## Search over strain along [110] under uniaxial stress for a target volume per atom in KTaO3 (cubic perovskite)

The aim here is to find the strain along [110] under uniaxial stress at which the volume per atom of KTaO3 (cubic perovskite) reaches 12.83 Å³ within 0.01 Å³, using r2SCAN calculations in VASP 6.6.1. Runs are available at 0, +0.5, +1 and +1.5 % and at no other settings, which means the setting in question can only be one of these.

Starting at 0 %, the calculation gives 12.76 Å³. It is known that stretching a crystal usually gives it more volume. With the current value too low, this pointed the search toward +1 %, and the run there gave 12.82 Å³. That is close enough to 12.83 Å³ to fall within the tolerance, and no further runs were needed.